**Finding a target band gap among crystals of four elements**

Among 12 crystals of four elements, we look for a band gap of 2.73 eV, within 0.10 eV. Calculations with r2SCAN+D3(BJ)-ATM in the unnamed plane-wave code test the candidates one after another. Each candidate has a known formation energy. These values come from earlier calculations and are listed below.

```
candidate           formation energy (eV/atom)
Al2GaIn2Sb5 (R3m)                       -0.201
Mg2VGaP4 (I-4)                          -0.417
BaZnSO (Cmcm)                           -2.110
Al2Ga2InP5 (Imm2)                       -0.559
Mg2Cd2HgSe5 (C2)                        -0.926
Cu3Au4PdSn4 (C2/m)                      -0.132
SrPdS2O (Cmcm)                          -1.200
In2SiGeO7 (Cm)                          -2.196
ZnAlNO (Pmc2_1)                         -1.714
TaReTeS3 (P3m1)                         -0.714
Mg2Zn2CdS5 (Imm2)                       -1.254
YSc2AlN4 (Cm)                           -1.853
```

We can use a trend here. Earlier results for crystals of four elements show that the band gap is mostly smaller where the formation energy is higher. This points to the next candidate.

For In2SiGeO7, the first candidate, the calculation gives 3.23 eV. Above target, so the search turns to a higher formation energy. YSc2AlN4 has -1.853 eV/atom and gives 0.79 eV. Next comes a linear estimate: a formation energy of about -2.126 eV/atom. That points to BaZnSO, whose formation energy is -2.110 eV/atom. It gives 2.67 eV. The result matches 2.73 eV within the tolerance. The search among the crystals stops here.